To pin down the biaxial strain in the (0001) plane at which CdSiAs2 (R3m) had a mean nearest-neighbour distance of 2.3997 Å, within 0.0020 Å, a series of PBEsol runs was made in GPAW. Only a fixed set of settings was available for the simulations: -2.4, -1.2, 0, +1.2 and +2.4 %.

A first calculation at 0 % yielded 2.4093 Å. The value so far was too high. Since stretching a crystal usually moves its atoms apart, the next run used −2.4 %, which gave 2.3919 Å. A straight line through the last two runs reached the target at about −1.3 %. The nearest available setting was −1.2 %, which gave 2.4005 Å. That was close enough to 2.3997 Å, and the search ended after three runs.